I want the biaxial strain in the (10-10) plane that brings the maximum zone-centre phonon frequency without LO shift of SiGe (P6_3mc) to 444.8 cm⁻¹, within 0.5 cm⁻¹, and I find it through Tersoff calculations in LAMMPS. In this workflow I am limited to the settings -0.5, 0, +0.5 and +1 %.

Starting at 0 %, I get 446.5 cm⁻¹.

The value is above the target. With a single run I cannot tell which direction lowers it, so I try +1 % next and get 443.0 cm⁻¹.

A straight line through the last two runs reaches the target at about +0.49 %. The nearest available setting is +0.5 %, which gives 444.8 cm⁻¹.

That is within the tolerance, so the search stops here.